Among 11 crystals of space group Amm2, a minimum optical phonon frequency of 74.95 cm⁻¹ (tolerance 7.00 cm⁻¹) is sought. Each candidate is calculated in turn with PET-OMat-S using UPET 0.3.1. From earlier calculations, the bulk modulus values are as follows.

```
candidate   bulk modulus (GPa)
Fe2CoPd3                142.46
Cd3NiS4                  53.57
Co3Cu3Sb2               123.28
KHf2BiO6                136.16
Al2Co3Cu3               151.08
VCr3B3C                 296.84
MnFeCoNi9               177.13
TiAl2CoNi2              157.14
VWB2                    294.72
TiAl4Mo                 118.35
Ca2GeSn                  40.26
```

Earlier results for crystals of space group Amm2 show that those with a higher bulk modulus mostly have a higher minimum optical phonon frequency. This guides the choice.

First calculated: VCr3B3C, at 215.92 cm⁻¹. Since the value is above the target, a candidate with a lower bulk modulus follows: Co3Cu3Sb2, at 123.28 GPa. Result: 78.90 cm⁻¹. The target of 74.95 cm⁻¹ is met by Co3Cu3Sb2, at 78.90 cm⁻¹, after two runs.